At which pressure does CaNiO2 (P4/mmm) have a lattice parameter c of 3.116 Å? Tolerance 0.006 Å. Runs use r2SCAN in VASP 6.6.1. We can compute at 0, 4, 8 and 12 GPa and at no other settings.

Started at 12 GPa. Result: 3.077 Å. The result is too low. From physics, pressure usually shortens the lattice parameters. So the search goes to 4 GPa. It gives 3.158 Å.

By a straight line through the last two points, the target lies at about 8.1 GPa. The run at 8 GPa, the closest setting available, gives 3.118 Å. That is within the tolerance. We stop here.